## Identifying a crystal with a specified minimum direct gap among crystals of space group R3m

Which of 17 crystals of space group R3m has a minimum direct gap of 1.629 eV, within 0.090 eV? Candidates are calculated one at a time with revTPSS in VASP. The calculations used crystal structures relaxed with PBEsol. The following table gives the known mean atomic mass of every candidate.

```
candidate    mean atomic mass (u)
MgZnO2                         30
Si3Ge                          39
Al3InAs2P2                     51
Cd3HgTe3Se                    125
MgZn3S4                        44
Ga3In2As4P                     77
Zn2Hg3Se2S3                    99
Al3B2As5                       48
CsLiTaNbO6                     51
SrSnPCl                        68
CdHgS2                         94
Zn2TeS                         73
Al3Ga2AsP4                     42
Zn2Cd3Se2S3                    72
MgZn3O4                        36
MgZn3Se4                       67
Zn3Cd2S5                       58
```

For crystals of space group R3m, earlier results indicate that the minimum direct gap is mostly smaller when the mean atomic mass is higher. This rule guided the next choice.

The first calculation is for SrSnPCl and gives 1.374 eV. The value is below the target, and Zn3Cd2S5, with a lower mean atomic mass of 58 u, is tried next. It gives 1.613 eV. The result matches the target of 1.629 eV, so this is the crystal sought. The search took two runs.